The goal is a maximum gap near the Fermi level of 1.84 eV, within 0.20 eV. The candidates are 14 point defects in crystals that contain boron. We calculate them one after the other with GFN1-xTB, using tblite.

Here is the distance to the site's neighbours for each candidate, taken from earlier calculations.

```
candidate	crystal structure	defect	mean distance to neighbours (Å)
AlB5N6	Cm	C-doped, cell of 48 atoms	1.6207
B5As2P3	Imm2	Se-doped, cell of 30 atoms	2.1234
B3AsP2	Pmm2	Ge-doped, cell of 24 atoms	2.3476
GaB5As6	Cm	Ge-doped, cell of 36 atoms	2.0726
B3P2N	Cmc2_1	S-doped, cell of 48 atoms	1.8880
B6P5N	Cm	6.67% S	2.0303
BAs	zinc blende	Zn-doped, cell of 32 atoms	2.2722
B6AsP5	Cm	Se-doped, cell of 24 atoms	2.1109
B3PN2	Cmc2_1	5.56% Si	1.8514
B6PN5	R3	C-doped, cell of 48 atoms	1.6103
B2PN	Cm	S-doped, cell of 24 atoms	1.9824
BP	I-4m2	Ge-doped, +1.5% biaxial strain in the (001) plane, cell of 32 atoms	2.3233
BN	zinc blende	Zn-doped, cell of 54 atoms	1.8031
GaB4P5	Cm	Si-doped, cell of 30 atoms	2.0210
```

Earlier results for point defects in crystals that contain boron show a pattern. Those with a larger distance to the site's neighbours mostly have a smaller maximum gap near the Fermi level. This guides our choice. For S-doped B3P2N, the first candidate, the maximum gap near the Fermi level is 1.46 eV. The value is below the target. So the next crystal should have a smaller distance to the site's neighbours. B3PN2 with 5.56% Si has 1.8514 Å, and it gives 1.95 eV. So this crystal is the one we wanted. We stop.